### The biaxial strain in the (001) plane at which YGaN2 (P-4m2) reaches a given band gap

At which biaxial strain in the (001) plane does the band gap of YGaN2 (P-4m2) reach 2.357 eV, within 0.009 eV? Calculations with PBE0@PBE in GPAW 26.7.0 answer this. All structures had been relaxed with PBEsol first. That is a different method from the one used here. The available settings are -3, -2, -1 and 0 %, and no others.

We begin at 0 % and get 2.243 eV. The first value was too low, and it came from an end setting. Only one direction is open. The next run uses -1 % and gives 2.304 eV.

A straight line through the last two runs reaches the target at about -1.9 %. The nearest available setting is -2 %. It gives 2.363 eV. This is within the tolerance of the target value. We stop here after three runs.

For reference, the table below shows each run in turn.

```
strain (%),band gap (eV)
0,2.243
-1,2.304
-2,2.363
```